### Finding the biaxial strain in the (001) plane at which Sc2Si2O7 (C2/m) reaches a target density

Using PET-OMAD-S in UPET 0.3.1, we look for the biaxial strain in the (001) plane that brings the density of Sc2Si2O7 (C2/m) to 3.458 g/cm³, within 0.007 g/cm³. Now, runs can be done at -2, -1, 0, +1 and +2 %, but not at any other setting.

First we try 0 %. That gives 3.394 g/cm³.

What we have so far is too low. Physics helps here: stretching a crystal usually lowers its density. Following that, the next setting is -1 %, and it gives 3.427 g/cm³.

The linear estimate from the last two runs is about -1.9 %. We take -2 %, as close as we can get, which gives 3.462 g/cm³.

That result is within the tolerance, and the search ends.

If you want the whole sequence at a glance, every run so far is in the table below, in the order it was made.

```
strain (%)  density (g/cm³)
0                     3.394
-1                    3.427
-2                    3.462
```